Goal: find the pressure at which the volume per atom of FePd2Pt (Heusler) reaches 14.20 Å³, within 0.03 Å³. Calculated with PBEsol in VASP 6.6.1. Settings are limited to 0, 2, 4, 6 and 8 GPa. Other values cannot be run.

At 0 GPa the value is 14.33 Å³. 4 GPa is next, because pressure lowers the volume per atom and the value so far is too high. It gives 14.07 Å³.

A line through the last two points hits the target near 2.0 GPa. Closest option is 2 GPa. Got 14.19 Å³. This is within the tolerance of the target. The search ends.